The goal is to find the strain along [0001] under uniaxial stress that gives Zn2TeSe (R3m) a minimum direct gap of 0.426 eV, within 0.007 eV. Calculations with PBE in FLEUR are used for this. The structures used here come from an earlier relaxation with r2SCAN. We were limited to runs at 0, +1, +2 and +3 %.

A first run is made at 0 %. It gives 0.565 eV. A value above the target at the end of the range leaves only one direction open. The run with +1 % comes next and gives 0.533 eV. The direction of the last step was correct. It was just too small. A run further on, at +2 %, gives 0.486 eV. A linear estimate from the last two runs puts the target near +3.3 %. The closest setting I can use is +3 %. The result there is 0.429 eV. This result is within the tolerance of the target. The search ends here.